Search for a target formation energy among crystals of three elements

Among 15 crystals of three elements, a crystal with a formation energy of -0.65 eV/atom, within 0.10 eV/atom, was sought by calculating the formation energy of one candidate after another with LDA in SIESTA.

The table below lists the candidates together with their mean nearest-neighbour distance, taken from earlier calculations.

| candidate | structure | mean nearest-neighbour distance (Å) |
|---|---|---|
| InAuO2 | R-3m | 2.07 |
| HfNb2O6 | I4/mmm | 2.14 |
| Sn2NCl | P-4m2 | 2.37 |
| HfPtSi | half-Heusler | 2.60 |
| AlNiAg2 | F-43m | 2.64 |
| NaAlGe | half-Heusler | 2.70 |
| LiGa2Rh | Heusler | 2.58 |
| MgHgTe10 | C2/m | 2.85 |
| WMoN2 | Pmm2 | 2.15 |
| CdSnO3 | R-3 | 2.09 |
| ZrTiSi2 | Cmmm | 2.62 |
| Cd2TeSe | P4/nmm | 2.79 |
| MgZn7Si4 | P-43m | 2.50 |
| Al2CuAg | P2/m | 2.64 |
| ScAgO2 | R-3m | 2.05 |

Among crystals of three elements, a larger mean nearest-neighbour distance has in earlier results mostly gone with a higher formation energy, which served as a guide in choosing the next candidate. The initial candidate, HfNb2O6, has a calculated formation energy of -3.22 eV/atom. This is too low, so a crystal with a larger mean nearest-neighbour distance is taken next: MgHgTe10, with a mean nearest-neighbour distance of 2.85 Å. It gives -0.02 eV/atom. The straight line connecting the two most recent results reaches the target at a mean nearest-neighbour distance of about 2.71 Å, so NaAlGe, with 2.70 Å, is calculated next. It gives -0.11 eV/atom. The value being too high, the search turns to LiGa2Rh, which has a smaller mean nearest-neighbour distance (2.58 Å). Its calculated value is -0.59 eV/atom. Its result meets the target of -0.65 eV/atom within the tolerance, which identifies it as the crystal sought.